Which of 8 films with (100) faces has an ionisation energy of 6.46 eV, within 0.08 eV? To answer this, the ionisation energy is calculated for one candidate at a time with TASK in VASP 6.6.1. The geometries come from an earlier relaxation with HSE06. Known from earlier calculations, the band gap of the candidates is as follows.

| candidate | crystal structure | film | band gap (eV) |
|---|---|---|---|
| SrZnAsF(100) | P4/nmm | 8.1 Å | 2.10 |
| SrAlGaSe4(100) | P4/nbm | 15.3 Å | 3.09 |
| CdHgS2(100) | Pna2_1 | 10.8 Å | 1.92 |
| InAlN2(100) | Pna2_1 | 8.6 Å | 2.08 |
| TaNO(100) | P2_1/c | 14.7 Å | 2.47 |
| Cd4HgTe4Se(100) | Imm2 | 9.1 Å | 2.14 |
| K2S3(100) | Cmc2_1 | 14.3 Å | 2.35 |
| MgSn2Pb2Se5(100) | Imm2 | 8.3 Å | 1.86 |

For films with (100) faces, earlier results indicate that the ionisation energy is mostly higher where the band gap is larger. This trend guides the choice. Calculation begins with K2S3(100), which gives 4.71 eV. This is too low, so a crystal with a larger band gap comes next: SrAlGaSe4(100), whose band gap is 3.09 eV. It gives 6.49 eV. With this value inside the tolerance, the search is complete after two runs.